The work function is calculated with PBE in Quantum ESPRESSO for one candidate at a time, until one of 14 films that contain bismuth gives 3.92 eV within 0.08 eV.

Values of mean nearest-neighbour distance already calculated for the candidates are collected in the following table.

```
candidate        crystal structure                     film  mean nearest-neighbour distance (Å)
LuBi(001)                rock salt                    6.2 Å                               3.0945
K5Ca2Bi3(100)               I4/mmm                    8.5 Å                               3.4456
Ba3SrBi2(100)                 Immm                    8.0 Å                               3.6000
TlBi(110)              zinc blende                    9.9 Å                               3.0107
NiBi(10-10)              NiAs type                   10.9 Å                               2.6392
VBiN2F2(010)                  Cmmm                   11.3 Å                               2.0000
Li2AgBi(0001)                    –   8 Å, Ag at the surface                               2.6730
BaHfBiSb(11-20)                R3m                    6.6 Å                               3.0350
InBi(110)              zinc blende                   19.3 Å                               2.9558
SnPbBi2(11-20)                P3m1                    5.1 Å                               3.0048
Ca2Bi(100)                  I4/mmm                   12.1 Å                               3.2433
AgBiS(010)                    Pnma                    8.8 Å                               2.4976
NiPdBi2(11-20)               P-3m1                    4.3 Å                               2.6160
In2Bi3(11-20)                    –  12 Å, In at the surface                               3.0928
```

For films that contain bismuth, earlier calculations indicate that the work function is mostly smaller where the mean nearest-neighbour distance is larger. Candidates are selected with this in mind. The search starts with Ca2Bi(100), for which 3.03 eV is obtained. Since the value is too low, Li2AgBi(0001) is calculated next for its smaller mean nearest-neighbour distance of 2.6730 Å. The result is 3.32 eV. Too low. A smaller mean nearest-neighbour distance is chosen next, that of AgBiS(010) (2.4976 Å), which yields 4.46 eV. A straight line through the last two points meets the target at a mean nearest-neighbour distance of about 2.5807 Å. The nearest remaining crystal is NiPdBi2(11-20) (2.6160 Å), which gives 3.81 eV. No crystal meeting the target of 3.92 eV was found. The results and the search rule place the required mean nearest-neighbour distance in the interval from 2.4976 Å to 2.6160 Å, and this interval is not reached by any candidate not yet computed. The result closest to it was that of NiPdBi2(11-20), with 3.81 eV.